# Search among crystals of space group Pm for a target effective hole mass

Which of 12 crystals of space group Pm has an effective hole mass of 0.31 mₑ, within 0.05 mₑ, is determined with mBJ in VASP, the effective hole mass being calculated for one candidate at a time. All calculations were performed on structures relaxed with r2SCAN. Values of the band gap, obtained in earlier calculations, are given for each candidate in the following table.

| candidate | band gap (eV) |
|---|---|
| MgZnCd2O4 | 2.207 |
| Sc3Al3GaBN8 | 3.304 |
| ZnCd2HgS4 | 1.950 |
| In2AsP | 0.996 |
| YSc4In3N8 | 1.897 |
| Al8Sb3As2P3 | 1.330 |
| Zn5HgSe6 | 1.896 |
| Zn3CdO4 | 2.079 |
| ScAl3N4 | 4.742 |
| Si10GeSn | 0.792 |
| Mg2Zn3Cd3O8 | 2.249 |
| ZrSnPb2O6 | 3.436 |

For crystals of space group Pm, a larger band gap has mostly been found together with a larger effective hole mass. The next candidate is chosen on this basis.

ScAl3N4 is calculated first and yields 3.11 mₑ. Since the target has been exceeded, Si10GeSn is chosen for its smaller band gap of 0.792 eV, and it gives 0.30 mₑ. This crystal matches the target of 0.31 mₑ, and the search is stopped.